Among 13 crystals of two elements, the question is which has an elastic constant C13 of 33.74 GPa, within 7.00 GPa. To answer it, candidates are calculated in turn with r2SCAN+D3(BJ)-ATM in the unnamed code.

Earlier calculations give the volume per atom for every candidate, as listed below.

| candidate | volume per atom (Å³) |
|---|---|
| HfO2 (rutile) | 12.51 |
| GaSe (P6_3/mmc) | 24.77 |
| ZnCl2 (R-3m) | 21.25 |
| GaS (R-3m) | 21.74 |
| AlP (wurtzite) | 20.36 |
| CdCl2 (R-3m) | 25.03 |
| SiO2 (rutile) | 7.75 |
| InSe (R3m) | 29.75 |
| GeO2 (rutile) | 9.26 |
| SnO2 (rutile) | 12.03 |
| VO2 (rutile) | 9.67 |
| GaTe (P6_3/mmc) | 30.70 |
| AlAs (wurtzite) | 22.64 |

Earlier data on crystals of two elements show a tendency that helps here. Those with a larger volume per atom mostly have a lower elastic constant C13, and the next candidate is chosen accordingly. The first candidate is HfO2, with an elastic constant C13 of 156.02 GPa. The value is too high. A larger volume per atom should help, so GaSe (24.77 Å³) is next. Its result is 8.23 GPa. A linear estimate through the last two results gives a volume per atom of about 22.65 Å³. Next is AlAs, with 22.64 Å³, the closest among the remaining candidates. The result is 36.41 GPa. With this result the search is complete, and this is the crystal that was looked for.